The task is to find which of 12 crystals of three elements has a minimum optical phonon frequency of 33 cm⁻¹, within 4 cm⁻¹. Single-candidate runs with revPBE+D3(BJ) in VASP are used.

The volume per atom of each candidate, known from earlier calculations, is listed below.

```
candidate	structure	volume per atom (Å³)
Ca3PbO	Pm-3m	22.079
Ca3GeO	Pm-3m	20.296
GaInN2	P-4m2	13.478
SiGeO4	Cmmm	8.764
Al2TeSe	R3m	26.679
MgSnN2	R3m	13.990
Al3Sb2As	Imm2	26.445
InCuO2	P6_3/mmc	13.938
Li2BrCl	P3m1	21.487
GaInAs2	P-4m2	25.333
Ca3SnO	Pm-3m	21.731
In2TeSe	R3m	31.618
```

The selection uses a trend seen in earlier results for crystals of three elements: a larger volume per atom mostly comes with a lower minimum optical phonon frequency.

Run 1: GaInAs2, minimum optical phonon frequency 51 cm⁻¹.

Since the result exceeds the target, the search turns to Al2TeSe, whose volume per atom is larger, at 26.679 Å³. Its result is 55 cm⁻¹.

With Al2TeSe the result moved away from the target. The dependence on volume per atom is only approximate, and further candidates are tried. Since the result exceeds the target, the search turns to In2TeSe, whose volume per atom is larger, at 31.618 Å³. Its result is 36 cm⁻¹.

This crystal satisfies the tolerance for the target value 33 cm⁻¹, which ends the search after three runs.